Task: among 10 crystals of four elements, identify one whose bulk modulus is 141.95 GPa to within 4.00 GPa. The bulk modulus is obtained with MACE-MPA-0+D3(BJ) calculations in MACE 0.3.16, one crystal at a time. The candidates and their mean nearest-neighbour distances, as found in earlier calculations, are given in the table.

```
candidate    structure  mean nearest-neighbour distance (Å)
Cd8Te6SeS         Pmm2                               2.7153
Sc2TaNbO8           Cm                               1.9464
BiSb3Te4Se2         Pm                               2.9902
BiAsTe2S           R3m                               2.8819
Al5SbAs2P2         R3m                               2.4095
AgBiPI             R3m                               2.8140
LuYSi2O7            C2                               1.7434
Sr3Si6N2O12        P-3                               1.7670
GdAlGa2O6           Cm                               1.8826
KNaTa2O6            R3                               2.0481
```

Earlier results suggest that, for crystals of four elements, a larger mean nearest-neighbour distance usually comes with a lower bulk modulus, so we choose accordingly. The first candidate is GdAlGa2O6. Its bulk modulus comes out at 127.50 GPa. Too low. We therefore take LuYSi2O7, whose mean nearest-neighbour distance is smaller (1.7434 Å), and obtain 144.18 GPa. We have found the crystal matching 141.95 GPa, after two runs.